Volume per atom as a selection criterion for crystals of space group P2/m

Among 14 crystals of space group P2/m we look for a crystal whose volume per atom is 20.4 Å³ to within 0.4 Å³. Each candidate is calculated separately with PBE+D3(BJ), using the unnamed plane-wave code.

Known mean atomic masses of the candidates:

| candidate | mean atomic mass (u) |
|---|---|
| TaSbF8 | 45 |
| TiSnSe4 | 80 |
| CaMgCl4 | 34 |
| Lu2PBrCl2 | 89 |
| TaSnTe4 | 135 |
| HfPtSe2S2 | 99 |
| HfSnSe4 | 102 |
| InCuBr4 | 83 |
| Al4Se3S3 | 44 |
| NbPtS4 | 69 |
| WSnS4 | 72 |
| In4Te3S3 | 94 |
| HfPtTe4 | 147 |
| ZrSnSe4 | 88 |

The choice is guided by a trend seen in earlier results for crystals of space group P2/m: where the mean atomic mass is higher, the volume per atom is mostly larger.

First, TaSbF8 is calculated, with a volume per atom of 15.5 Å³.

A candidate with a higher mean atomic mass should bring the value up. The next one is InCuBr4, whose mean atomic mass is 83 u, and it gives 26.6 Å³.

Linear estimate from the last two results: the target should lie at a mean atomic mass near 62 u. The closest remaining candidate is NbPtS4, with 69 u. Its result is 18.9 Å³.

A straight line through the last two results puts the target at a mean atomic mass of about 72 u. Of the remaining candidates, WSnS4 comes nearest (72 u) and gives 20.5 Å³.

The search ends here after four runs: this crystal meets the target.